At what biaxial strain in the (001) plane does the volume per atom of Sc2AlInN4 (Pmm2) reach 10.79 Å³, to within 0.02 Å³? We answer this with PBEsol calculations in VASP. Calculations are available only at -2.4, -1.6, -0.8 and 0 %, so the answer has to be one of these settings.

The search opens with a run at -1.6 %, which gives 10.67 Å³. The value so far is too low. Since stretching a crystal usually gives it more volume, the next setting to try is 0 %, which gives 10.92 Å³.

The linear estimate from the last two runs is about -0.83 %. The nearest setting we can use is -0.8 %, giving 10.79 Å³. Since this is within the tolerance of the target value, the search is complete after three runs.